Strain along [010] under uniaxial stress as a route to a target minimum direct gap in Ta2O5 (Pmmn)

Calculations with HSE06@PBE in GPAW 26.7.0 are used to find at which strain along [010] under uniaxial stress the minimum direct gap of Ta2O5 (Pmmn) comes to 4.67 eV, within 0.01 eV. The crystal structures had been relaxed with PBE before these calculations. Runs could be performed at -1.5, -0.75, 0 and +0.75 % and at no other settings.

The first run, at −1.5 %, gives 4.77 eV. With the first run placed at the extreme end of the range and its result too high, the search could only move in one direction. 0 % was therefore tried next, giving 4.70 eV. A straight line through the last two runs reaches the target at about +0.64 %. The nearest available setting is +0.75 %, which gives 4.68 eV. The result falls within the tolerance, which concluded the search.